A search by volume per atom among crystals that contain tantalum

We search 14 crystals that contain tantalum for a volume per atom of 21.1 Å³, within 0.2 Å³. The calculations use PBE+D3(BJ) in VASP. One candidate is done at a time.

The mean atomic mass is known for all of them. It is listed below.

\begin{tabular}{lrr}
\hline
candidate & structure & mean atomic mass (u) \\
\hline
TiTaMo2S8 & P3m1 & 56 \\
TaMoSe4 & Cm & 99 \\
KYTiTaO6 & P4mm & 45 \\
TaIN & P3m1 & 107 \\
TaNbW2S8 & Pmm2 & 75 \\
Ta3ReTe4S4 & Pm & 114 \\
TaPt3Se8 & P2/m & 116 \\
TaWTe3Se & Pm & 138 \\
ZrTaTeS3 & P3m1 & 83 \\
TaSbAs2Cl2 & P3m1 & 87 \\
Hf2TaSe3S3 & P3m1 & 97 \\
TaMo3Se4S4 & P3m1 & 76 \\
Zr4HfTa3S16 & P3m1 & 67 \\
Ta2ReMoS8 & Pmm2 & 75 \\
\hline
\end{tabular}

The choice rests on earlier results for crystals that contain tantalum. In these, the mean atomic mass and the volume per atom mostly rise together.

First candidate: TaNbW2S8, giving 18.0 Å³.

Since the result is too low, the next candidate has a higher mean atomic mass. This is TaMoSe4, with 99 u. Its result: 20.2 Å³.

A straight line through the last two results puts the target at a mean atomic mass of about 109 u. Of the candidates left, TaIN comes nearest, at 107 u. It gives 19.0 Å³.

The result for TaIN moved away from the target. This goes against the rule of thumb. So the mean atomic mass is not all that counts. The search goes on. Since the result is too low, the next candidate has a higher mean atomic mass. This is TaPt3Se8, with 116 u. Its result: 21.1 Å³.

The result is within the tolerance. The search ends with this crystal.